Target density among crystals that contain bismuth

To identify which of 10 crystals that contain bismuth has a density of 11.5 g/cm³, within 0.3 g/cm³, candidates are calculated singly with optB88-vdW in CP2K 2026.2.

The mean atomic mass of each candidate is already known and is listed below.

```
candidate           mean atomic mass (u)
KBiS2 (R-3m)                        78.0
AuBi (NiAs type)                   203.0
Bi3SbTe4S2 (Cm)                    132.3
InBi (zinc blende)                 161.9
AuBiNF (P3m1)                      109.7
InTl2Bi3 (P4/mmm)                  191.8
InAu2Bi3 (P4/mmm)                  189.3
Cs2AgBiCl6 (Fm-3m)                  79.5
AlInBiAs (P3m1)                    106.4
CuBiTeCl2 (Cmcm)                    94.2
```

Among crystals that contain bismuth, those with a higher mean atomic mass have mostly had a higher density in earlier results, and the search uses this as a guide.

The search starts with Cs2AgBiCl6, which gives 4.1 g/cm³. This is below the target, so the next candidate has a higher mean atomic mass: AuBi, with a mean atomic mass of 203.0 u. It gives 12.5 g/cm³. Drawing a straight line through the two latest results gives a mean atomic mass of roughly 188.3 u. Among the candidates left, InAu2Bi3 (189.3 u) is closest and gives 11.5 g/cm³. This matches the target within the tolerance, so this crystal is the one sought.